Which of 11 crystals that contain potassium has a minimum direct gap of 3.21 eV, within 0.30 eV? The minimum direct gap is calculated with G0W0@PBE in VASP, one candidate at a time. Before these calculations, all structures had been relaxed with PBEsol. For guidance, the mean atomic mass of each candidate is given here.

| candidate | mean atomic mass (u) |
|---|---|
| KBr (rock salt) | 59.50 |
| KAlTe2 (I4/mcm) | 80.32 |
| K2HgO2 (I4/mmm) | 62.16 |
| KCaCO3F (P-6m2) | 22.60 |
| KCl (rock salt) | 37.27 |
| K2TeCl6 (Fm-3m) | 46.50 |
| K2AgCl3 (P-3m1) | 48.74 |
| K2TiCl6 (Fm-3m) | 37.64 |
| KNa2AlF6 (Fm-3m) | 22.60 |
| KLiSe (P4/nmm) | 41.67 |
| KAsF6 (R-3m) | 28.50 |

The choice draws on earlier results for crystals that contain potassium: there, a higher mean atomic mass usually comes with a smaller minimum direct gap. First calculated is KAlTe2: 2.85 eV. This is too low, so the next candidate has a lower mean atomic mass: KBr, at 59.50 u. It gives 7.09 eV. The value exceeds the target, which points to a higher mean atomic mass. K2HgO2, with 62.16 u, gives 4.23 eV. The search ends without a match. The results so far and the rule that guided the search indicate that the wanted crystal should have a mean atomic mass between 62.16 u and 80.32 u, but no untried candidate falls in that range. The closest result was that of KAlTe2, at 2.85 eV.